The task is to find the thickness of a film with (11-20) faces at which the electron affinity of GaAlN2 (R3m) reaches 3.450 eV, to within 0.009 eV. Calculations with HSE06@PBE in GPAW are used to answer it. All structures were first relaxed at the PBE level. The settings that can be calculated are 4.7, 6.3, 7.9 and 9.5 Å. Values in between cannot be run.

The initial run was made at 4.7 Å and gave 3.729 eV. Because the first setting was at the edge of the range and its value was too high, the remaining settings all lie in one direction. 6.3 Å follows and returns 3.467 eV. The last step went the right way but not far enough, so the next run was at 7.9 Å. It gives 3.445 eV. That lies within tolerance, and no further runs are needed.